**A crystal with the wanted effective electron mass among crystals of four elements**

This report tracks a search among 11 crystals of four elements for an effective electron mass of 0.373 mₑ within 0.010 mₑ, using r2SCAN in VASP 6.6.1, one candidate per run.

Earlier calculations have already provided the minimum direct gap of every candidate:

```
candidate           minimum direct gap (eV)
AlInB2N4 (Pm)                           1.3
Sc3Al3Ga2P8 (Cmm2)                      1.2
GaCd2CuS4 (I-42m)                       1.0
Al3Ga2InSb6 (Pm)                        0.8
Pb4TeSe2S (P4/mmm)                      0.4
Si2GeSnO8 (C2/m)                        3.4
K2Cu2TeSe (P4mm)                        0.9
Mg3CdTe2Se2 (Pmmm)                      0.8
ZnH2SO5 (P-1)                           5.2
Zn3CdTe2S2 (Cmm2)                       1.2
NaLaZr2O6 (Fm-3m)                       3.2
```

Earlier results show that for crystals of four elements the minimum direct gap and the effective electron mass mostly rise together: a larger minimum direct gap, a larger effective electron mass. The choice follows this rule.

Pb4TeSe2S comes first and gives 0.151 mₑ.

The value falls short, so we choose a larger minimum direct gap. K2Cu2TeSe, with 0.9 eV, gives 0.168 mₑ.

This is too low, so next is a crystal with a larger minimum direct gap: AlInB2N4, with 1.3 eV. It gives 0.370 mₑ.

This crystal is therefore the one looked for. Search complete after three runs.